Locating a desired Grüneisen parameter among elemental crystals

Among 11 elemental crystals, one with a Grüneisen parameter of 1.51, within 0.06, was sought by calculating candidates in sequence with UPET 0.3.1 and PET-OMAD-S.

The table below lists the shear modulus of each candidate, taken from earlier calculations.

| candidate | structure | shear modulus (GPa) |
|---|---|---|
| Ir | hcp | 178.5 |
| Nb | bcc | 22.2 |
| Ag | fcc | 40.3 |
| Ga | Cmce | 26.2 |
| Ag | P6_3/mmc | 44.4 |
| Sb | R-3m | 25.1 |
| Pd | R-3m | 32.1 |
| Ge | P4_32_12 | 35.2 |
| Ru | hcp | 191.7 |
| Lu | hcp | 27.2 |
| Ba | fcc | 5.1 |

Earlier results for elemental crystals show that those with a higher shear modulus mostly have a larger Grüneisen parameter, and I used this to guide the choice.

A first calculation for Ge gave 0.98.

As the result was below the target, the next candidate needed a higher shear modulus. Ag (P6_3/mmc), with 44.4 GPa, gave 2.50.

As the result was above the target, the next candidate needed a lower shear modulus. Ag (fcc), with 40.3 GPa, gave 2.37.

The results and the search rule place the wanted crystal at a shear modulus between 35.2 GPa and 40.3 GPa. Because no untried candidate lies in that range, the search ends here after three runs. Of the crystals computed, Ge came nearest, at 0.98.